**Screening crystals of space group I-4m2 for a given density**

Which of 16 crystals of space group I-4m2 has a density of 7.1 g/cm³, within 0.2 g/cm³? The density is calculated with MACE-MPA-0 in MACE 0.3.16, one candidate at a time.

Candidates, with their mean atomic mass as already known:

| candidate | mean atomic mass (u) |
|---|---|
| Cd4HgS5 | 81.05 |
| AlNiAu | 94.21 |
| Hf2Ti2CN | 79.79 |
| LaSiGe | 79.88 |
| K2LaNdO4 | 53.17 |
| Al2GaP2N | 33.27 |
| CsKINO8 | 36.74 |
| NbAlSiGeO8 | 29.05 |
| HgPb4S5 | 118.97 |
| LaScAs2O8 | 38.48 |
| Pd3Pt3Sb2 | 143.50 |
| BaNiCuAs2 | 81.88 |
| Fe2CoNi | 57.33 |
| Ga2InAsN2 | 59.53 |
| HfGeO4 | 52.52 |
| Mn2NiSi | 49.16 |

The search is guided by earlier results for crystals of space group I-4m2, in which a higher mean atomic mass mostly came with a higher density.

For Fe2CoNi, the first candidate, the density is 8.3 g/cm³.

The value is too high. The candidate Mn2NiSi has a lower mean atomic mass, 49.16 u, and its result is 7.2 g/cm³.

This matches 7.1 g/cm³ within the tolerance. The search ends here.